Finding the pressure that gives Nb4Se3S (P-6m2) the wanted volume per atom

The question for this entry: at which pressure does the volume per atom of Nb4Se3S (P-6m2) reach 15.7 Å³, within 0.1 Å³? We answer it with PBEsol calculations in the unnamed code. Runs are possible only at 0, 5, 10 and 15 GPa.

A first calculation at 0 GPa yields 16.9 Å³. Our last value was too high, and since pressure lowers the volume per atom, we know where to look next. The run at 5 GPa gives 16.4 Å³. From the last two runs, a straight line predicts the target at roughly 12.0 GPa. The nearest setting on offer is 10 GPa. It yields 16.0 Å³. A linear estimate from the last two runs points to about 13.8 GPa. We run at the closest available setting, 15 GPa, and get 15.6 Å³. This is within the tolerance, and the search is complete after four runs.